**Finding the pressure at which SiGeSn2O8 (Cmmm) has the required minimum direct gap**

At which pressure does the minimum direct gap of SiGeSn2O8 (Cmmm) reach 1.627 eV, within 0.020 eV? This is answered with PBEsol calculations in the unnamed plane-wave code. The accessible settings are limited to 0, 2, 4 and 8 GPa, and no intermediate values can be run.

The search starts at 8 GPa, which gives 1.813 eV. With the first run at the end of the available range and its result too high, all remaining candidates lie on one side. 2 GPa is tried next and gives 1.526 eV. From a linear estimate through the last two runs, the target lies near 4.1 GPa. The run at 4 GPa, the closest available, gives 1.624 eV. The search is complete, since this value is within the tolerance.